Adjusting pressure to reach a target band gap in SrSnO3 (cubic perovskite)

This search looks for the pressure that brings the band gap of SrSnO3 (cubic perovskite) to 2.62 eV within 0.06 eV. All runs use r2SCAN in GPAW 26.7.0. We can run the calculations at 0, 4, 8 and 16 GPa, and at no other settings.

Starting at 0 GPa, the calculation gives 2.19 eV. Too low at the extreme setting means the remaining settings are all on one side. The next run uses 8 GPa and returns 2.80 eV. From the last two runs, a straight line puts the target at about 5.6 GPa. Closest to that is 4 GPa, with a result of 2.50 eV. The search ends without a setting that meets the tolerance. Results for the neighbouring settings 4 GPa and 8 GPa bracket 2.62 eV, yet both miss it. Closest is 4 GPa, with 2.50 eV, and linear interpolation places the target near 5.6 GPa.

Below, the runs described in this report are given in the order in which they were performed.

| pressure (GPa) | band gap (eV) |
|---|---|
| 0 | 2.19 |
| 8 | 2.80 |
| 4 | 2.50 |